Screening crystals of space group C2 for a given band gap

Which of 12 crystals of space group C2 has a band gap of 3.6 eV, within 0.2 eV? We answer this by calculating the band gap of one candidate after another with LDA in Quantum ESPRESSO. The calculations start from structures previously relaxed with PBE.

The mean atomic mass, known beforehand for all candidates, is given in the table below.

```
candidate,mean atomic mass (u)
SiCO4,17
SnCO4,32
Pb6Te3Se2S,151
Cd6Te3Se2S,104
Ge6Te3Se2S,84
YScSi2O7,27
ZnAg2SiSe4,78
MgGeSn2N4,49
Zr2HfCN2,67
ScInGe2O7,38
VGaCu4Se8,72
MgScHfIn5O12,51
```

Among crystals of space group C2, a higher mean atomic mass mostly goes with a smaller band gap, according to earlier results. The search uses this trend.

We start with SnCO4, which gives 2.1 eV.

This is below the target, so a crystal with a lower mean atomic mass is next: SiCO4, with 17 u. It gives 6.1 eV.

A straight line through the last two results puts the target at a mean atomic mass of about 26 u. Of the remaining candidates, YScSi2O7 comes nearest (27 u), and it gives 4.5 eV.

No untried candidate has a mean atomic mass in the interval from 27 u to 32 u, which is where the results and the search rule locate the wanted crystal. The search therefore stops here. The nearest result was that of YScSi2O7, 4.5 eV.